Question: at which share of Au replaced by Ag does the density of RbAuC2N2 (R-3) reach 2.4 g/cm³, within 0.1 g/cm³? We answer it with calculations using PET-OMat-S in UPET 0.3.1. The available settings are 0, 33.3, 66.7 and 100 %. There are no runs at any other setting.

First run, at 66.7 %: 2.8 g/cm³. Too high, and one run alone gives no direction. At 0 % the result is 3.4 g/cm³. The step went the wrong way, so we switch sides to 100 %. It gives 2.4 g/cm³. That is close enough to 2.4 g/cm³, within the tolerance, so the search ends after three runs.

All runs so far, in the sequence in which they were made, are collected below.

```
share replaced (%)  density (g/cm³)
66.7                            2.8
0                               3.4
100                             2.4
```